For Li2Be2TeC (P4mm), which pressure gives a lattice parameter a of 3.3370 Å, within 0.0070 Å? Each run is a PBE calculation in Quantum ESPRESSO. Only the following settings are available: 0, 5, 15 and 20 GPa.

First run: 0 GPa, giving 3.3746 Å. Because pressure usually shortens the lattice parameters and the current value is too high, the next setting to try is 15 GPa. This yields 3.2572 Å. From the last two runs, a straight line puts the target at about 4.8 GPa. At 5 GPa the value is 3.3337 Å. The target was 3.3370 Å. This result is within the tolerance, so the search ends.